### Li2HfMoO6 (C2): mean nearest-neighbour distance against biaxial strain in the (010) plane

Question: at which biaxial strain in the (010) plane does the mean nearest-neighbour distance of Li2HfMoO6 (C2) reach 1.957 Å, within 0.001 Å? We answer this with PBE calculations in CP2K. Runs are only possible at -2.4, -1.6, -0.8 and 0 %.

At 0 %, the first calculation gives 1.974 Å.

The last result is too high. The relevant physics is that stretching a crystal usually moves its atoms apart. -1.6 % lies on the side this suggests. Its result is 1.958 Å. This value is close enough to the target of 1.957 Å. The search took two runs.